**Matching a desired mean nearest-neighbour distance within a set of crystals of three elements**

The task is to pick, from 11 crystals of three elements, a crystal with a mean nearest-neighbour distance of 2.426 Å within 0.030 Å. We calculate the mean nearest-neighbour distance with TPSS in VASP, one candidate at a time. The following table gives the known mean atomic mass for every candidate.

<table>
<tr><th>candidate</th><th>structure</th><th>mean atomic mass (u)</th></tr>
<tr><td>LiRuN</td><td>P6_3mc</td><td>40.67</td></tr>
<tr><td>Al2PN</td><td>R3m</td><td>24.74</td></tr>
<tr><td>Zn3Cd4Te7</td><td>Imm2</td><td>109.93</td></tr>
<tr><td>Mg4Ta2S9</td><td>P-3c1</td><td>49.84</td></tr>
<tr><td>NbFeSb</td><td>half-Heusler</td><td>90.17</td></tr>
<tr><td>BeAlCo2</td><td>Heusler</td><td>38.47</td></tr>
<tr><td>Mg4Te3Se</td><td>P-4m2</td><td>69.87</td></tr>
<tr><td>Y4P2Se3</td><td>P-6m2</td><td>72.72</td></tr>
<tr><td>ZnSnO3</td><td>R3c</td><td>46.42</td></tr>
<tr><td>GePb3C2</td><td>P6_3mc</td><td>119.71</td></tr>
<tr><td>ScInN2</td><td>R-3m</td><td>46.95</td></tr>
</table>

Earlier results for crystals of three elements show that those with a higher mean atomic mass mostly have a larger mean nearest-neighbour distance. This guides the choice of the next candidate. For Mg4Te3Se, the first candidate, the result is 2.739 Å. The result is too high. Following the rule of thumb, we pick BeAlCo2, which has a lower mean atomic mass of 38.47 u, and obtain 2.355 Å. A linear estimate from the last two results suggests a mean atomic mass near 44.28 u. The closest remaining candidate is ZnSnO3, at 46.42 u, which yields 2.028 Å. The result for ZnSnO3 moved away from the target, against the rule of thumb, so the mean atomic mass is evidently not all that matters. Since the result is too low, we move to Mg4Ta2S9, whose mean atomic mass of 49.84 u is higher. Its result is 2.445 Å. This is the crystal that was sought, so the search ends here.